Value of the strain along [010] under uniaxial stress for a chosen volume per atom in Mn4RhIr3Si4 (Pm)

Calculations with PET-OMat-S in UPET are used to find the strain along [010] under uniaxial stress that brings the volume per atom of Mn4RhIr3Si4 (Pm) to 13.888 Å³, within 0.005 Å³. Calculations are available only at the following settings: -2.4, -1.6, -0.8 and 0 %.

At −0.8 %, the first run yields 13.923 Å³.
Because stretching a crystal usually gives it more volume and the value so far is too high, −2.4 % is the setting to try next. It gives 13.857 Å³.
A linear estimate from the last two runs points to about −1.65 %. The closest setting available is −1.6 %, which gives 13.888 Å³.
The target of 13.888 Å³ is thus met within the tolerance, and the search stops here.